Band gap of HfSnSO2 (P4/mmm) as a function of pressure

For HfSnSO2 (P4/mmm), we look for the pressure that gives a band gap of 0.71 eV within 0.01 eV. The band gap is calculated with PBE, using PySCF 2.15.1. All structures had first been relaxed with r2SCAN. The properties were then calculated with another method. The available settings are 0, 2, 4 and 6 GPa. Values between them cannot be run.

Starting at 6 GPa, the calculation gives 0.63 eV. The result of the first run, made at the edge of the range of settings, was below the target. This leaves settings on one side only. Of these, 2 GPa is run next, with the result 0.71 eV. The value is close enough to the target of 0.71 eV, so no further run is needed.